For Mg3Sb2 (P-3m1), the mean nearest-neighbour distance depends on the share of Sb replaced by Bi. Using PBEsol in VASP, we search for the share of Sb replaced by Bi that gives 2.920 Å, within 0.004 Å. Consider only 0, 25, 50, 75 and 100 %, since runs at any other setting are not possible here.

Start with 100 %. The result is 2.954 Å.

The first value is too high, and it was obtained at an end of the range. Only one direction is left. Setting 75 % gives 2.920 Å.

The value is accepted. In total, two runs were made.